Target volume per atom among crystals that contain indium

Among 15 crystals that contain indium, one with a volume per atom of 10.6 Å³ (tolerance 0.8 Å³) is sought. Each candidate is calculated in turn with PET-OMAD-S in UPET. Candidates with their known mean atomic mass:

| candidate | structure | mean atomic mass (u) |
|---|---|---|
| Y2Al3In3N8 | Cmm2 | 45 |
| Sc4AlInN6 | Pmmn | 34 |
| In4Sb2AsP | P-42m | 101 |
| InBAs2 | Cm | 69 |
| Al2In2Sb3As | Amm2 | 90 |
| In2BSb2P | I-4m2 | 86 |
| InAgI2 | I4/mcm | 119 |
| Cs2InAuCl6 | P4/mmm | 79 |
| ScGa2InO6 | R3 | 40 |
| NaInTe2 | I4/mcm | 98 |
| In4Te2SeS | Fmm2 | 103 |
| YAl4InN6 | Cm | 33 |
| GaInCu2O4 | C2/m | 47 |
| InNiPd2 | F-43m | 97 |
| In5Sb2AsP2 | Cm | 95 |

Earlier results for crystals that contain indium show that those with a higher mean atomic mass mostly have a larger volume per atom. This guides the choice.

Al2In2Sb3As comes first and yields 30.0 Å³. Above the target, so a lower mean atomic mass is needed: Sc4AlInN6, at 34 u, gives 11.0 Å³. This matches 10.6 Å³ within the tolerance, so this crystal is the one looked for.